**Search over biaxial strain in the (100) plane for a chosen band gap of HfSn3O8 (Cmmm)**

Which biaxial strain in the (100) plane brings the band gap of HfSn3O8 (Cmmm) to 4.650 eV, give or take 0.020 eV? The answer comes from PBE0@PBE calculations in GPAW. Before these calculations, the crystal structures had been relaxed with PBEsol. No values are stored for settings other than -2.25, -1.5, -0.75 and 0 %.

A first calculation at 0 % yields 4.397 eV. With the first run at an extreme setting and a result below the target, there is no room to go further out. The search continues with −1.5 % and obtains 4.647 eV. That result is close enough to 4.650 eV, and the search stops after two runs.